Find the biaxial strain in the (0001) plane for which the density of Nb3WSeS7 (P3m1) equals 5.599 g/cm³, within 0.009 g/cm³. The calculations use PBE+D3(BJ) and run in VASP. The runs can be done at -0.5, 0, +0.5 and +1 %. No other settings are possible.

The first setting is -0.5 %. The value there is 5.721 g/cm³. The value so far is too high. We know that stretching a crystal usually lowers its density. So the next setting is +0.5 %, on the side this points to. It gives 5.625 g/cm³.

Draw a straight line through the last two results. It meets the target near +0.77 %. We run at +1 %, the closest setting. The result is 5.579 g/cm³. Compare the neighbouring settings +0.5 % and +1 %. One result lies above 5.599 g/cm³ and one below. Neither is within the tolerance, so no setting fits. The nearer result belongs to +1 %: 5.579 g/cm³. A straight line between them meets the target at about +0.78 %.